**Biaxial strain in the (001) plane as a handle on the in-plane stress of Al3InO6 (Cm)**

The question is at which biaxial strain in the (001) plane the in-plane stress of Al3InO6 (Cm) reaches -2.866 GPa, within 0.300 GPa. I answered it with SevenNet-0 calculations in SevenNet. For reference, the setup only allows runs at -1, -0.5, +0.5 and +1 %.

First run: +1 %, giving 2.943 GPa.

As the value is too high and more stretching needs more tensile stress, the search shifts to +0.5 %. That run gave 1.479 GPa.

Drawing a straight line through the last two results puts the target at roughly -0.98 %. The closest available setting, -1 %, gives -2.994 GPa.

This one is inside the tolerance, which ends the search.